Biaxial strain in the (0001) plane required for a target mean nearest-neighbour distance of Zn2CdS3 (P3m1)

The biaxial strain in the (0001) plane is sought at which Zn2CdS3 (P3m1) has a mean nearest-neighbour distance of 2.3829 Å within 0.0009 Å. Each run is a PET-OMat-S calculation in UPET. The choice of setting is restricted to -1.6, -0.8, 0, +0.8 and +1.6 %.

A first run at +0.8 % yields 2.3917 Å.

With the value too high and given that stretching a crystal usually moves its atoms apart, the next run uses 0 %. It gives 2.3872 Å.

A linear estimate from the last two runs puts the target near −0.76 %. The closest setting available is −0.8 %, which gives 2.3826 Å.

This meets the target within the tolerance, and no further runs are needed.